Problem: which of 10 crystals that contain titanium has a formation energy of −3.09 eV/atom, within 0.10 eV/atom? The formation energy is calculated with r2SCAN in GPAW 26.7.0, one candidate at a time. The mean atomic mass of each candidate is already known:

| candidate | structure | mean atomic mass (u) |
|---|---|---|
| Ti2Al2RhRu3 | P4/mmm | 69 |
| TiTaSi2 | Pmc2_1 | 71 |
| Ti3Nb2Cu5 | P3m1 | 65 |
| La2HfTiO7 | Imma | 56 |
| Hf2Ti2NbC5 | Imm2 | 61 |
| Ti3VO8 | Cm | 27 |
| TiTaNb2Re4 | P2_1/m | 145 |
| Ti4Si3C | Fmmm | 36 |
| SrTiAl2O6 | I-42m | 29 |
| TiTaSi3Ge | C222 | 64 |

To choose the next candidate, use the trend seen earlier for crystals that contain titanium: those with a higher mean atomic mass mostly have a higher formation energy. First comes TiTaNb2Re4. Its formation energy is −0.26 eV/atom. Since the value is too high, the search moves to a lower mean atomic mass. The choice is TiTaSi2 (71 u), which gives −0.64 eV/atom. The result lies above the target, so Ti3VO8, whose mean atomic mass is lower at 27 u, is tried. It gives −3.12 eV/atom. Here the crystal meets the target of −3.09 eV/atom, and no further candidates need checking.